For 8 crystals of three elements, the question is which one has a minimum direct gap of 2.66 eV within 0.07 eV. Runs use PBEsol with Quantum ESPRESSO, one crystal at a time.

The following values of formation energy come from earlier calculations on the candidates.

```
candidate          formation energy (eV/atom)
AlInS3 (R3c)                            -0.83
Al3Ga2P5 (Cm)                           -0.51
Be3CdTe4 (Cm)                           -0.29
Be4CdS5 (I-4m2)                         -0.97
Rb3ZnCl5 (I4/mcm)                       -1.77
ScGaSb2 (P3m1)                          -0.22
MgPbSe2 (R-3m)                          -0.86
Sc2AlN3 (Imm2)                          -1.58
```

Within crystals of three elements, earlier data link a higher formation energy with a smaller minimum direct gap in most cases. This guides the choice, and the rule is not applied beyond crystals of three elements. The first candidate is Rb3ZnCl5, with a minimum direct gap of 4.28 eV. Too high: the search moves to a higher formation energy, choosing Be4CdS5 (-0.97 eV/atom). The result is 2.64 eV. The value lies within the tolerance, so this crystal is the answer to the search.